GaAlN2 (R-3m): dependence of the distance to the site's neighbours on share of N replaced by C

Calculations with PBE in VASP were used to find the share of N replaced by C that brings the distance to the site's neighbours of GaAlN2 (R-3m) to 2.0879 Å within 0.0008 Å. Within this data set, the setting takes the values 0, 7.14, 12.5 and 25 % only.

The first run, at 12.5 %, gives 2.0974 Å. As the value is above the target and its dependence on the setting is not yet known, a further run was made at 7.14 %, yielding 2.0894 Å. The last step went in the right direction but not far enough, so the next run was made further on, at 0 %. It gives 2.0875 Å. With this result inside the tolerance, the search is complete. It required three runs.

The runs are collected below in the order in which they were made.

```
share replaced (%)  mean distance to neighbours (Å)
12.5                                         2.0974
7.14                                         2.0894
0                                            2.0875
```